Calculations with vdW-DF-C09, run in SIESTA, were used to find the biaxial strain in the (0001) plane that brings the volume per atom of MgGeN2 (R-3m) to 9.405 Å³, allowing a deviation of 0.030 Å³. Calculations for this entry are available only at -2, -1, 0, +1 and +2 %.

At −1 %, the starting point, the calculation yields 9.579 Å³.

So far the result is too high. It is known that stretching a crystal usually gives it more volume, so −2 % is the natural next step, and it gives 9.407 Å³. The result lies within the allowed deviation from the target, so the search ends after two runs.